## Finding the biaxial strain in the (11-20) plane that gives KNbO3 (R3m) the wanted mean nearest-neighbour distance

At which biaxial strain in the (11-20) plane does the mean nearest-neighbour distance of KNbO3 (R3m) reach 2.065 Å, within 0.002 Å? We answered this with calculations using PET-OMAD-S in UPET 0.3.1. The available runs are restricted to -4.5, -3, -1.5 and 0 %, and intermediate settings were not computed.

The first run, at 0 %, gives 2.072 Å.

It is known that stretching a crystal usually moves its atoms apart. As the value so far is too high, the search turned to -3 %, where the result was 2.052 Å.

The last two runs, joined by a straight line, suggest roughly -1.1 %, and the nearest setting we could use, -1.5 %, yields 2.066 Å.

That is close enough to the target, 2.065 Å, and the search stops here after three runs.